Goal: a formation energy of -1.81 eV/atom, within 0.09 eV/atom. Candidates: 11 crystals that contain magnesium. Method: PBEsol in Quantum ESPRESSO 7.5, one candidate per run.

The table below gives the mean atomic mass of all candidates. These values are known beforehand.

| candidate | structure | mean atomic mass (u) |
|---|---|---|
| K2BaMgP2O8 | P-3m1 | 30.70 |
| MgZrB2O6 | R-3 | 23.31 |
| Mg2Sn3O5 | R3m | 48.47 |
| MgNiPI | Pmm2 | 60.22 |
| Ba2MgB2O6 | R-3m | 37.87 |
| Mg2TeS | R3m | 52.07 |
| Mg6CdTe4Se3 | R3m | 71.83 |
| Ca2LiMg2B3N6 | Fmmm | 18.01 |
| Mg2CuO3 | Immm | 26.69 |
| Mg2HgS3 | P3m1 | 57.56 |
| Na2MgZnAs2 | P-4m2 | 47.58 |

For crystals that contain magnesium, a higher mean atomic mass mostly means a higher formation energy. We use this to choose the next candidate. The search begins with Mg2Sn3O5, which gives -1.60 eV/atom. Too high. We move to a lower mean atomic mass and pick Na2MgZnAs2, whose mean atomic mass is 47.58 u. This gives -0.52 eV/atom. Na2MgZnAs2 breaks the rule of thumb. Its result moved away from the target. Clearly mean atomic mass is not the only factor. We go on. Since the result is too high, we choose a crystal with a lower mean atomic mass. This is Mg2CuO3, at 26.69 u. Its result is -1.81 eV/atom. So this is the crystal we were looking for.